Target: a minimum direct gap of 1.118 eV, within 0.100 eV, among 14 crystals that contain tellurium. Each candidate is calculated in turn using G0W0@PBEsol in VASP 6.6.1. Before the calculations, the structures were relaxed using PBE.

Listed below is the mean atomic mass of each candidate, known beforehand.

```
candidate,structure,mean atomic mass (u)
BeTe,zinc blende,68.31
Zn2TeSe,P3m1,84.33
Li2ZrTeO6,R3,32.87
ZnCdTe2,P3m1,108.25
MgTe,wurtzite,75.95
Mg4Te3S,P-4m2,64.01
KScTeS,R3m,60.93
La2TeO2,I4/mmm,87.48
CdTe,zinc blende,120.00
HfTeH2O6,R-3,40.41
MgTe,zinc blende,75.95
MgZnTe2,P-4m2,86.22
BaTe,rock salt,132.47
Li2Te,antifluorite,47.16
```

Earlier results suggest that, within crystals that contain tellurium, the minimum direct gap is mostly smaller where the mean atomic mass is higher. This informs the next choice. A first calculation, for HfTeH2O6, gives 4.257 eV. Too high, so the search moves to a higher mean atomic mass and takes ZnCdTe2, with 108.25 u. The result is 1.279 eV. The straight line through the two latest results meets the target at a mean atomic mass near 111.92 u. The next candidate, CdTe (120.00 u), returns 1.133 eV. The search ends with this crystal, which meets the target after three runs.